Target: a strain normal to the plane of -0.76 % for WMoSe4 (P-6m2), with a tolerance of 0.09 %. The setting to vary is the biaxial strain in the (0001) plane, and the calculations use PET-OMat-S+D3(BJ) in UPET 0.3.1. The settings available for the runs are -1.6, -0.8, +0.8 and +1.6 %, and no others.

We start at -1.6 % and get 0.92 %. So far the result is too high. We know that a crystal that is stretched in a plane usually gets thinner across it, so the next run uses -0.8 %. It gives 0.45 %. The linear estimate from the last two runs puts the target near +1.26 %. We run at +1.6 %, the closest setting available, and get -0.82 %. The value lies within the tolerance of the target, so no further runs are needed.